Which of 15 crystals of space group Pnma has a volume per atom of 13.5 Å³, within 0.7 Å³? We calculate the volume per atom for one candidate at a time. Each run uses PBE+D3(BJ) in VASP 6.6.1.

The mean atomic mass is already known for each candidate. The table lists it.

| candidate | mean atomic mass (u) |
|---|---|
| BaZrS3 | 65 |
| Ni2Si | 48 |
| YAlRh | 73 |
| Sb2S3 | 68 |
| GeS | 52 |
| RhSi | 65 |
| NiSi | 43 |
| BiSI | 123 |
| RuP | 66 |
| Bi | 209 |
| GeSe | 76 |
| PtGe | 134 |
| Sb2Se3 | 96 |
| SnS | 75 |
| SnSe | 99 |

For crystals of space group Pnma, earlier results link two properties. A higher mean atomic mass mostly comes with a larger volume per atom. We pick candidates with this in mind.

1. We start with Ni2Si. The result is 10.6 Å³.
2. Too low. We move to a higher mean atomic mass and choose RuP (66 u). The result is 13.1 Å³.

The tolerance is met. We have found the crystal we were looking for.